You wanted to know which of the 12 crystals that contain indium has a band gap of 0.931 eV, within 0.040 eV. Since the band gap has to be calculated for one candidate at a time, I ran them one after another with PBE in VASP 6.6.1.

From earlier calculations, the mean nearest-neighbour distance of each candidate is already known, as the table below shows.

```
candidate    structure  mean nearest-neighbour distance (Å)
In2AuSb3         P-3m1                                2.930
MgIn4CdSe8       F-43m                                2.695
YInTe3              Cc                                2.853
InSbAsN           P3m1                                2.368
Ga3In2N5           R3m                                2.000
MnInNi2         P4/mmm                                2.587
YSc2InN4          P4mm                                2.247
AlIn5AsP5           P1                                2.503
Al2Ga2InSb5       Imm2                                2.708
Al2GaInN4          R3m                                1.940
AlIn3Sb3N         Pmm2                                2.585
Al2Ga2InN5          Cm                                1.937
```

The choice was guided by earlier results for crystals that contain indium, where those with a larger mean nearest-neighbour distance mostly have a smaller band gap.

I started with AlIn3Sb3N, whose band gap came out at 0.000 eV. The value fell short, so I went on to Al2GaInN4, whose mean nearest-neighbour distance of 1.940 Å is smaller. It came out at 0.938 eV. That makes this crystal the one being looked for, and the search stops here.